# Identifying films that contain silicon with a target ionisation energy

From a pool of 11 films that contain silicon, one candidate at a time is calculated with HSE06@PBE in GPAW, with the goal of finding an ionisation energy of 7.8 eV to within 0.1 eV. All structures had been optimised with PBEsol before the present calculations.

For each candidate, the band gap is already available from earlier calculations and is reported below.

```
candidate	crystal structure	film	band gap (eV)
Si2Ge2Br(010)	–	13 Å, H-capped, Br at the surface	0.9
MgSiO3(100)	–	10 Å, Si at the surface	5.0
ZnSiN2(11-20)	R3m	4.6 Å	2.4
Si4F(111)	–	13 Å, H-capped, F at the surface	1.5
ZrSiO4(101)	I4_1/a	12.9 Å	5.6
Si2PbC3(11-20)	P3m1	9.9 Å	0.9
Si3N4(0001)	–	7 Å, N at the surface	3.3
Mg2Si(111)	antifluorite	11.0 Å	1.0
ZnSiS3(010)	Cc	5.6 Å	2.8
SiGeN2O(100)	P2_1	9.6 Å	4.4
Si5Ge(010)	Imm2	11.6 Å, H-capped	1.6
```

In the case of films that contain silicon, earlier work shows that a larger band gap is largely associated with a higher ionisation energy, and the search is steered accordingly.

We begin with ZnSiS3(010), for which the ionisation energy is 7.1 eV.

The result is below the target, so SiGeN2O(100), with a larger band gap of 4.4 eV, is calculated next and gives 7.7 eV.

After two runs, SiGeN2O(100) is found to give 7.7 eV, within tolerance of the target.